Searching crystals that contain aluminium for a target cohesive energy

We are looking for a crystal among 12 crystals that contain aluminium whose cohesive energy is 2.959 eV/atom, give or take 0.090 eV/atom. Each candidate is calculated separately with RPA@HF in VASP 6.6.1. The crystal structures had been relaxed with r2SCAN before these calculations.

The table below lists the mean atomic mass of each candidate, which is already known.

\begin{tabular}{lrr}
\hline
candidate & structure & mean atomic mass (u) \\
\hline
AlP & P4\_2/mnm & 28.98 \\
GaAlN2 & P3m1 & 31.18 \\
AlCuS2 & R-3m & 38.66 \\
LiAlTe2 & P3m1 & 72.28 \\
AlAgSe2 & P3m1 & 73.20 \\
LiAlO2 & R-3m & 16.48 \\
AlSb & P4\_2/mnm & 74.37 \\
AlN & NiAs type & 20.49 \\
AlSb & zinc blende & 74.37 \\
AlAgO2 & P3m1 & 41.71 \\
BeAl2SiAs4 & I-42m & 48.84 \\
AlN & zinc blende & 20.49 \\
\hline
\end{tabular}

For crystals that contain aluminium, earlier results suggest that the mean atomic mass and the cohesive energy move in opposite directions: a higher mean atomic mass mostly means a lower cohesive energy. The choice of candidate follows this rule.

1. The search begins with AlAgO2. Its cohesive energy is 4.680 eV/atom.
2. The value is above the target, so we go to a higher mean atomic mass. AlSb (P4_2/mnm), with 74.37 u, gives 3.019 eV/atom.

AlSb (P4_2/mnm) meets the target with 3.019 eV/atom, after two runs.